The lattice parameter a of ScB2 (P6/mmm) as a function of pressure, and where it hits the target

We look for the pressure that brings the lattice parameter a of ScB2 (P6/mmm) to 3.1133 Å, within 0.0010 Å, calculating each setting with PBEsol in CP2K 2026.2. The settings available for the runs are 0, 1.5, 3 and 6 GPa, and no others.

The search opens with a run at 0 GPa, which gives 3.1279 Å.

The current value is too high. From physics, pressure usually shortens the lattice parameters. That points us to 1.5 GPa, and the run gives 3.1208 Å.

From the last two runs, a linear estimate points to 3.1 GPa. Rounding to the nearest available setting, we run at 3 GPa and obtain 3.1139 Å.

This meets the target of 3.1133 Å within the tolerance. The search is complete.